Search among single layers that contain chlorine for a specified electron affinity

This entry records the search for a crystal, among 9 single layers that contain chlorine, with an electron affinity of 4.75 eV, within 0.03 eV. The electron affinity is calculated with r2SCAN+rVV10 in VASP, one candidate at a time.

The band gap of each candidate is known from earlier calculations and is listed below.

| candidate | band gap (eV) |
|---|---|
| CoCl2 | 1.5 |
| Sc2CCl2 | 1.2 |
| CrClO | 1.5 |
| GaTeCl | 2.7 |
| Bi2BrClO2 | 3.0 |
| ScTeCl | 2.3 |
| ZrNCl | 2.2 |
| Mg3ICl5 | 5.8 |
| CrCl3 | 2.5 |

For single layers that contain chlorine, previous results show a tendency for the electron affinity to be smaller where the band gap is larger. This is used to guide the search. The first candidate is GaTeCl, whose electron affinity comes out as 4.11 eV. With the value too low, ZrNCl is chosen next for its smaller band gap of 2.2 eV. The calculation returns 4.74 eV. The result is within the tolerance, and the search ends with this crystal.